This entry searches 9 crystals of three elements for an effective hole mass of 0.60 mₑ within 0.08 mₑ, calculating one candidate at a time by PBE in GPAW.

The minimum direct gap of each candidate is known from earlier calculations and is listed below.

| candidate | minimum direct gap (eV) |
|---|---|
| LuTlO2 (R-3m) | 1.391 |
| BaB2C6 (Amm2) | 0.647 |
| GeTeO4 (Cmmm) | 1.558 |
| PbGeO3 (R32) | 0.966 |
| ZnSiP2 (I-42d) | 1.357 |
| Sn2TeS (Pm) | 0.580 |
| CdPbF4 (P4/mmm) | 3.537 |
| SiGe3O8 (C2) | 3.616 |
| NaAlH4 (I-4m2) | 2.249 |

I choose candidates with the help of earlier results for crystals of three elements: in these, the minimum direct gap and the effective hole mass mostly rise together, so a larger minimum direct gap points to a larger effective hole mass.

I start with ZnSiP2 and obtain 0.27 mₑ. Too low. I therefore pick GeTeO4, whose minimum direct gap is larger at 1.558 eV, and obtain 0.56 mₑ. This run settles the question. GeTeO4 has a value of 0.56 mₑ.